We have 8 crystals that contain aluminium and want one with a formation energy of -0.5083 eV/atom, give or take 0.0500 eV/atom. The formation energy is calculated with PBEsol, using the unnamed code, for one crystal at a time.

The following table gives the volume per atom for each candidate, as obtained in earlier calculations.

```json
[
  {"candidate": "RbKAl2Br8 (Cmmm)", "volume per atom (Å³)": 31.7},
  {"candidate": "AlIn4P5 (R3m)", "volume per atom (Å³)": 24.3},
  {"candidate": "Al2Ga3N5 (R3m)", "volume per atom (Å³)": 11.0},
  {"candidate": "Sc3Al3Ga2In3BN12 (P3)", "volume per atom (Å³)": 12.2},
  {"candidate": "MgAlInO4 (R3m)", "volume per atom (Å³)": 11.2},
  {"candidate": "AlIn5As3P3 (Pm)", "volume per atom (Å³)": 25.8},
  {"candidate": "AlIn3Se4 (Pm-3m)", "volume per atom (Å³)": 23.5},
  {"candidate": "Al2In2SbAs5 (R3m)", "volume per atom (Å³)": 26.9}
]
```

Earlier results for crystals that contain aluminium suggest a trend: a larger volume per atom usually comes with a higher formation energy. The choice of candidates follows this trend.

1. The first candidate is Al2Ga3N5, and its formation energy comes out as -0.9241 eV/atom.
2. To bring the result up, we pick a crystal with a larger volume per atom, namely Sc3Al3Ga2In3BN12 at 12.2 Å³. The calculation gives -0.8511 eV/atom.
3. That is too low, so we turn to a crystal with a larger volume per atom: AlIn3Se4, with 23.5 Å³. It gives -0.3987 eV/atom.

After three runs, the search ends without a match. The results so far, together with the rule that guided the search, place the wanted crystal at a volume per atom between 12.2 Å³ and 23.5 Å³, but none of the untried candidates falls in that range. The closest result was that of AlIn3Se4, at -0.3987 eV/atom.